**Exercise: screening crystals of space group I4/mmm for a target mean nearest-neighbour distance**

The task is to find, among 12 crystals of space group I4/mmm, a crystal with a mean nearest-neighbour distance of 2.7372 Å, within 0.0200 Å. The mean nearest-neighbour distance is computed for one candidate after another, using SevenNet-0 in SevenNet 0.13.0. The mean atomic mass of each candidate is already known. It is listed below.

```
candidate   mean atomic mass (u)
TiPd2                       86.9
Sc2GaN3                     33.6
Sc2CuS4                     40.2
Li2Ta2PbO7                  57.9
CaZn2O3                     36.5
Nb2Au3                     155.3
ScAl2GaAs4                  58.5
ZrHf3C2N2                   84.8
Ba3SeO2                     87.2
Sr2SnO4                     51.1
Sr3Zr2O7                    46.4
SrPd2As2                    90.1
```

We can use a trend found in earlier results for crystals of space group I4/mmm. In these crystals, the mean nearest-neighbour distance is mostly larger where the mean atomic mass is higher. That guides our choice.

The first candidate is Li2Ta2PbO7. Its mean nearest-neighbour distance comes out as 2.0585 Å. We are below the target. We therefore move to a higher mean atomic mass. The candidate SrPd2As2 has 90.1 u and gives 2.7391 Å. The value matches the target within the tolerance. This crystal is the one sought, found after two runs.